For Al2GaAs3 (P3m1), the biaxial strain in the (0001) plane is adjusted until the calculated maximum zone-centre phonon frequency without LO shift lies within 1 cm⁻¹ of 345 cm⁻¹. All runs use GFN1-xTB in tblite. The set of permitted settings is restricted to -2.4, -1.2, 0, +1.2 and +2.4 %.

A first calculation at 0 % returns 349 cm⁻¹. This is too high. A single run does not show the direction of change, so a second run is made at +2.4 %, giving 341 cm⁻¹. A straight line through the two most recent runs puts the target at roughly +1.2 %. The next run uses +1.2 %, the closest possible setting, and yields 345 cm⁻¹. With this result the target of 345 cm⁻¹ is reached within the tolerance, and the search stops.